Surface energy among films with (10-10) faces

Here the candidates are 15 films with (10-10) faces, and the target is a surface energy of 0.5 J/m² within 0.1 J/m². We compute it with PBE in CP2K for one crystal at a time. Previous calculations have already given the mean nearest-neighbour distance of all candidates, summarised below.

| candidate | crystal structure | film | mean nearest-neighbour distance (Å) |
|---|---|---|---|
| WN(10-10) | wurtzite | 7.5 Å | 1.98 |
| Ti(10-10) | hcp | 5.1 Å | 2.76 |
| YSc2N3(10-10) | P-3m1 | 11.3 Å | 2.15 |
| NiSb(10-10) | NiAs type | 13.8 Å | 2.58 |
| Sc(10-10) | hcp | 8.6 Å | 3.14 |
| LuTe(10-10) | NiAs type | 10.4 Å | 2.97 |
| TaN(10-10) | P-62m | 16.6 Å | 2.08 |
| TiMoN2(10-10) | P-3m1 | 9.8 Å | 2.09 |
| Al(10-10) | hcp | 9.8 Å | 2.82 |
| CdTe(10-10) | wurtzite | 8.1 Å | 2.80 |
| HgSe(10-10) | P3_221 | 4.9 Å | 2.63 |
| PdTe2(10-10) | CdI2 type | 7.1 Å | 2.70 |
| NiS(10-10) | NiAs type | 11.9 Å | 2.35 |
| NbN(10-10) | NiAs type | 7.7 Å | 2.16 |
| AlN(10-10) | wurtzite | 8.1 Å | 1.83 |

In earlier work on films with (10-10) faces, crystals with a larger mean nearest-neighbour distance mostly had a lower surface energy. We rely on this trend, within films with (10-10) faces, to pick the next candidate.

Our first candidate, Al(10-10), gives 0.8 J/m².

The value exceeds the target. Next is LuTe(10-10), with a larger mean nearest-neighbour distance, namely 2.97 Å. The calculation gives 0.5 J/m².

The search ends here, since this is the crystal we wanted.